## Searching among films that contain iron for a target net spin moment per atom

In this section I try to find which of 14 films that contain iron has a net spin moment per atom of 2.00 μB to within 0.07 μB, calculating the net spin moment per atom of one candidate after another with PBE in VASP.

For each of the candidates, the density of states near the Fermi level had already been calculated previously, and the values are listed below.

| candidate | crystal structure | film | DOS within 0.2 eV of the Fermi level (states/eV per atom) |
|---|---|---|---|
| Fe2CoNi(100) | Imm2 | 4.9 Å | 0.92 |
| Fe2PdPt(110) | Pmmm | 4.4 Å | 0.87 |
| FeSb2(010) | – | 10 Å, Sb at the surface | 0.79 |
| Fe3Co2Pd(100) | Cmmm | 4.0 Å | 0.93 |
| Fe2NiPt3(001) | P2/m | 19.8 Å | 1.03 |
| FeTe(10-10) | NiAs type | 10.7 Å | 1.11 |
| FeCoNi2B2(110) | Fmm2 | 7.3 Å | 0.86 |
| FeCoNi(001) | P2/m | 18.4 Å | 0.87 |
| MnFe6(001) | C2/m | 5.6 Å | 1.72 |
| Al2Fe3Ni5(110) | – | 9 Å, Al at the surface | 0.79 |
| FeRu2Si(110) | Heusler | 6.3 Å | 0.99 |
| Fe4B3(001) | C2/c | 7.5 Å | 0.71 |
| Fe4Ni(001) | I4/mmm | 21.3 Å | 1.04 |
| Fe3Ni5Cu2(110) | – | 9 Å, Cu at the surface | 0.86 |

Among films that contain iron, previous results suggest that when the density of states near the Fermi level is higher, the net spin moment per atom is mostly larger too, so this relation was used to select candidates. The search begins with Fe3Co2Pd(100), for which the calculation gives 2.18 μB. As this is too high, a crystal with a lower density of states near the Fermi level was needed, so FeCoNi2B2(110) (density of states near the Fermi level of 0.86 states/eV per atom) came next and gave 0.62 μB. Drawing a straight line through the last two results, the target would be reached at a density of states near the Fermi level of about 0.92 states/eV per atom, so the nearest remaining candidate, Fe2CoNi(100) (0.92 states/eV per atom), was calculated next and gives 2.02 μB. As this falls within the allowed deviation from 2.00 μB, this crystal is the one that was sought, and the search stopped here.